In this example we search 9 crystals that contain germanium for an effective electron mass of 0.52 mₑ, allowing 0.02 mₑ, and we calculate the effective electron mass of one candidate at a time with r2SCAN in the unnamed code.

Earlier calculations provide the band gap for each of the candidates, and we collect these values in the table that follows.

```
candidate,structure,band gap (eV)
Mg2GeSnO6,C2/m,3.182
SiGe3N4O2,P1,3.906
Cd2Ge2As3P,C2,0.376
Ge2SiN4,Cc,3.169
Si3GeO8,P1,5.782
GeC2O6,C2,5.276
Cu2GeSe2S,Cmc2_1,0.305
Mg2SiGeSe6,R3,0.626
SrAlGaGe2O8,P3,4.073
```

Among crystals that contain germanium, a larger band gap has mostly gone together with a larger effective electron mass in earlier results. We use this trend to decide which candidate to try next.

The search opens with Cd2Ge2As3P, whose calculated effective electron mass is 0.04 mₑ. Since the value is too low, the search turns to a larger band gap, choosing GeC2O6 (5.276 eV). It gives 0.76 mₑ. By a linear estimate from the last two results, the target should lie at a band gap of about 3.643 eV. The candidate left that comes nearest is SiGe3N4O2, with 3.906 eV, and its result is 0.37 mₑ. The straight line through the two most recent results reaches the target at a band gap of about 4.433 eV. Choosing the nearest remaining crystal, SrAlGaGe2O8 with 4.073 eV, we find 0.43 mₑ. At this point the search can go no further. The rule we have followed, together with what the calculations have shown, puts the band gap of the wanted crystal somewhere between 4.073 eV and 5.276 eV, yet none of the remaining candidates lies there. Of everything computed in the four runs, the value for SrAlGaGe2O8 came closest, at 0.43 mₑ.